Objective: one of 14 crystals of three elements with a minimum direct gap of 3.84 eV, to within 0.10 eV. Method: PW91 in SIESTA 5.4.2, one candidate per run. The calculations used structures relaxed at the PBE level.

The candidates and their known mean atomic mass:

| candidate | mean atomic mass (u) |
|---|---|
| LuInO3 (I4/mcm) | 67.56 |
| Pb2SeS (R3m) | 131.36 |
| ScAlO3 (R-3c) | 23.99 |
| HfGeO4 (Cmmm) | 52.52 |
| CsKTe3 (Cmc2_1) | 110.96 |
| SiGeO4 (F-43m) | 27.45 |
| Zn2P2O7 (C2/m) | 27.70 |
| Zn2SnO3 (Imm2) | 49.58 |
| Zn5CdS6 (Cm) | 52.64 |
| AgReO4 (I4_1/a) | 59.68 |
| SrIn2S4 (Cccm) | 63.64 |
| Ga5As2P3 (R3m) | 59.14 |
| CaHCl (P6_3/mmc) | 25.51 |
| LaGaO3 (R-3c) | 51.33 |

The selection is guided by earlier results for crystals of three elements: in these, the minimum direct gap mostly falls as the mean atomic mass rises. The first calculation, for Ga5As2P3, yields 0.95 eV. The value falls short of the target. ScAlO3, whose mean atomic mass is lower at 23.99 u, is calculated next. It gives 3.93 eV. With this result, the crystal matching the target of 3.84 eV is found.